## Searching among crystals of space group Pmm2 for a given minimum optical phonon frequency

The task is to find which of 8 crystals of space group Pmm2 has a minimum optical phonon frequency of 79.68 cm⁻¹, within 3.00 cm⁻¹. The minimum optical phonon frequency is calculated with PBEsol in the unnamed code, one candidate at a time.

Previous calculations provide the bulk modulus for all candidates. They are shown in the table that follows.

| candidate | bulk modulus (GPa) |
|---|---|
| SrTi2PbO6 | 122 |
| TaNbN2 | 350 |
| SrZrTiPbO6 | 126 |
| WMoSiN | 270 |
| AlGaSbAs | 60 |
| AlGaSbN | 76 |
| ZnCuAgPt | 162 |
| AlGaSbP | 66 |

In earlier results for crystals of space group Pmm2, the crystals whose bulk modulus is higher mostly have a minimum optical phonon frequency that is higher. This trend guides the choice.

1. For WMoSiN, the first candidate, the calculation gives a minimum optical phonon frequency of 130.20 cm⁻¹.
2. Too high. Following the rule of thumb, we choose ZnCuAgPt, whose bulk modulus of 162 GPa is lower, and find 79.98 cm⁻¹.

With this, the crystal that matches the target of 79.68 cm⁻¹ has been found.